Calculations with SevenNet-0 in SevenNet were used to determine the biaxial strain in the (11-20) plane at which Cr3WN4 (P-6m2) attains a density of 9.32 g/cm³, within 0.01 g/cm³. Within this study, runs can be made at -2.4, -1.6, -0.8 and 0 % and at no other setting.

The first run, at 0 %, gives 9.12 g/cm³. At this stage the result was too low. It is known that stretching a crystal usually lowers its density, so -1.6 % was chosen next, giving 9.26 g/cm³. Linear estimation from the last two results places the target near -2.29 %, so we ran -2.4 %, which yields 9.32 g/cm³. This lies within the tolerance, and the search for 9.32 g/cm³ ended after three runs.